The task is to find, among 8 crystals with the Heusler structure that contain indium, a crystal whose Young's modulus is 57.33 GPa, with a tolerance of 2.00 GPa. Each candidate is calculated in turn using PET-MAD-S 1.6 in UPET. Previous calculations provide the formation energy of each candidate, and the table below gathers them together.

<table>
<tr><th>candidate</th><th>formation energy (eV/atom)</th></tr>
<tr><td>LiIn2Pt</td><td>-0.5938</td></tr>
<tr><td>PaInRu2</td><td>-0.5499</td></tr>
<tr><td>LiIn2Ru</td><td>-0.2158</td></tr>
<tr><td>LiInAg2</td><td>-0.2138</td></tr>
<tr><td>InCuAu2</td><td>-0.0888</td></tr>
<tr><td>LiIn2Pd</td><td>-0.5215</td></tr>
<tr><td>LiIn2Rh</td><td>-0.5072</td></tr>
<tr><td>Li2AlIn</td><td>-0.2002</td></tr>
</table>

Among crystals with the Heusler structure that contain indium, a higher formation energy has mostly gone together with a lower Young's modulus in earlier results, and this is used to choose among the candidates.

First, LiIn2Rh is calculated, giving 103.35 GPa. As the result lies above the target, the next choice is LiIn2Ru, with a higher formation energy of -0.2158 eV/atom. It gives 102.63 GPa. The result is above the target. We therefore move to a higher formation energy and take InCuAu2 (-0.0888 eV/atom), which gives 20.18 GPa. From the last two results, a straight line suggests a formation energy of about -0.1460 eV/atom. The remaining candidate closest to this is Li2AlIn (-0.2002 eV/atom), giving 57.47 GPa. That matches the target, 57.33 GPa, and the search ends here.